We ask at which pressure the volume per atom of Y2Al2SiGe (Amm2) reaches 17.24 Å³, within 0.10 Å³, and answer this with calculations using PBEsol in CP2K 2026.2. Only the settings 0, 4, 8 and 16 GPa enter the calculations, so the answer must come from among them.

Starting at 0 GPa, we find 19.82 Å³.

The value so far is too high. Since pressure lowers the volume per atom, the search moves to 4 GPa, which gives 19.01 Å³.

The linear estimate from the last two runs points to about 12.7 GPa. We run the nearest available setting, 16 GPa, and obtain 17.28 Å³.

This is within the tolerance of the target value, so the search ends.